### A search among crystals of space group Ia-3 for a chosen density

My question here is which of 10 crystals of space group Ia-3 reaches a density of 5.95 g/cm³, with a tolerance of 0.20 g/cm³. I answered it by calculating candidates one after another with PBEsol in the unnamed code.

To guide the search, I use the mean atomic mass, which is known for all candidates and given below.

```
candidate  mean atomic mass (u)
Be3P2                      17.8
La2O3                      65.2
Si                         28.1
Gd2O3                      72.5
Zn3P2                      51.6
Cd3P2                      79.8
Sc2O3                      27.6
Y2O3                       45.2
Lu2O3                      79.6
V2O3                       30.0
```

In earlier results for crystals of space group Ia-3, the mean atomic mass and the density have mostly risen together, a higher mean atomic mass going with a higher density. I follow this trend in picking the next candidate.

For Zn3P2, the first candidate, I obtain 4.79 g/cm³. The result is below the target. Moving to a higher mean atomic mass, I took La2O3, at 65.2 u, which gives 6.03 g/cm³. I stop here, since this crystal meets the target of 5.95 g/cm³.